At which number of layers does GeC (P6_3/mmc) have a minimum direct gap of 2.9 eV? We accept a deviation of 0.1 eV. The calculations use HSE06 in VASP. The crystal structures were relaxed beforehand with another method, rev-vdW-DF2. The available settings are 1, 2, 3 and 5 layers. No other values can be used.

The search starts at 3 layers, with a result of 1.4 eV. Too low. With only one run, the direction is unknown. So we try 5 layers next and get 1.2 eV. The result moved away from the target. So we turn around and run at 2 layers. The result is 1.8 eV. The result moved toward the target but did not reach it. So we go on to 1 layer and get 2.9 eV. That meets the target of 2.9 eV. No more runs are needed.